My question here is simple: what biaxial strain in the (110) plane brings the volume per atom of CdS (zinc blende) to 24.749 Å³, give or take 0.020 Å³? To find out, I ran PET-OMAD-S calculations in UPET 0.3.1. Only the following settings could be computed: -1.5, -1, -0.5 and 0 %.

The first calculation, at -1 %, comes out at 24.513 Å³. So far the value was too low. It is well established that stretching a crystal usually gives it more volume, so the next setting to try was -0.5 %, and it gave 24.630 Å³. The linear estimate from the last two runs is about +0.01 %. The nearest setting I can use is 0 %, which gives 24.743 Å³. That result lies within the tolerance, so three runs were all it took.